**Searching films that contain germanium for a wanted minimum direct gap**

We search 14 films that contain germanium for a minimum direct gap of 2.2 eV, within 0.1 eV, calculating one candidate after another with PBE as implemented in Quantum ESPRESSO 7.5. The table below summarizes what earlier calculations give for the mean nearest-neighbour distance of each candidate.

| candidate | crystal structure | film | mean nearest-neighbour distance (Å) |
|---|---|---|---|
| SiGeN2O(010) | Cc | 8.6 Å | 1.6935 |
| Mg6SiGe2(100) | Immm | 9.1 Å | 2.7211 |
| Na2ZnGeO4(010) | C2/m | 4.5 Å | 1.9568 |
| GePb3C2(11-20) | P3m1 | 6.0 Å | 2.1304 |
| HfGeO4(010) | Cmmm | 13.4 Å | 1.9439 |
| GePb2C(11-20) | R3m | 4.1 Å | 2.3647 |
| BeGeAsP(11-20) | R3m | 3.8 Å | 2.1959 |
| Ge3C(11-20) | R3m | 3.7 Å | 2.0245 |
| SiGeO4(010) | Pc | 14.3 Å | 1.6546 |
| GePbO4(010) | Cmmm | 6.9 Å | 1.9897 |
| Si2GeN4(010) | P2_1/m | 7.5 Å | 1.7156 |
| ZrGeO4(100) | I-4m2 | 5.8 Å | 1.8775 |
| ZrGeTe4(110) | Cmc2_1 | 11.5 Å | 2.7514 |
| CdGeN2(11-20) | R3m | 8.4 Å | 1.9275 |

The choice is guided by earlier results for films that contain germanium: those whose mean nearest-neighbour distance is larger mostly have a minimum direct gap that is smaller.

Our first calculation, for GePbO4(010), yields 0.4 eV. With the result below the target, we try SiGeO4(010), whose mean nearest-neighbour distance of 1.6546 Å is smaller. Its result is 2.9 eV. The last two results, joined by a straight line, suggest a mean nearest-neighbour distance of about 1.7484 Å. The closest remaining match is Si2GeN4(010), with 1.7156 Å, giving 1.0 eV. That is too low, so we turn to a crystal with a smaller mean nearest-neighbour distance: SiGeN2O(010), whose mean nearest-neighbour distance is 1.6935 Å. It gives 2.3 eV. That settles it: this is the crystal the search set out to find.